We want to find the pressure at which Zr4HfO10 (Immm) has a mean nearest-neighbour distance of 2.166 Å, allowing a tolerance of 0.002 Å. The calculations use r2SCAN in the unnamed code. We were able to run the calculations at 0, 3, 6 and 12 GPa, and at no other settings.

The initial setting is 0 GPa, and it gives 2.197 Å. Because pressure usually brings the atoms closer together, a result that is too high tells us which side of the range to try next. We therefore choose 6 GPa and obtain 2.181 Å. From a straight line through the latest two values, the target falls at roughly 11.6 GPa. Running the nearest setting, 12 GPa, gives 2.167 Å. This lies within the tolerance, which completes the search.